Search over 11 crystals that contain arsenic. Target band gap: 1.63 eV within 0.06 eV. Each candidate is a separate r2SCAN calculation in VASP. The input structures had been relaxed with PBE first.

The mean atomic mass is already known for every candidate:

| candidate | structure | mean atomic mass (u) |
|---|---|---|
| B4As3N | Pmm2 | 35.25 |
| Al2Ga2InAs2P3 | Cm | 55.10 |
| AlIn3As4 | R3m | 83.89 |
| Al8AsP7 | R3m | 31.72 |
| Ga2InAsP2 | Imm2 | 65.19 |
| MnSnSbAsO8 | Cm | 41.53 |
| Al8Sb3As2P3 | P3m1 | 51.49 |
| FeBiAsS | P4/nmm | 92.95 |
| NiAsSe | P2_13 | 70.86 |
| NaAgAuAs | Amm2 | 100.69 |
| Al2Ga3Sb2As3 | R3m | 73.14 |

Among crystals that contain arsenic, a higher mean atomic mass mostly goes with a smaller band gap. This is known from earlier results. The search uses it to pick candidates.

The first candidate is FeBiAsS. Its band gap comes out as 0.00 eV. The result is below the target. B4As3N has a lower mean atomic mass (35.25 u) and is tried next. It gives 0.31 eV. That is too low. Next comes a crystal with a lower mean atomic mass: Al8AsP7, at 31.72 u. It gives 1.60 eV. The target was 1.63 eV. This crystal meets it. No further candidates are needed.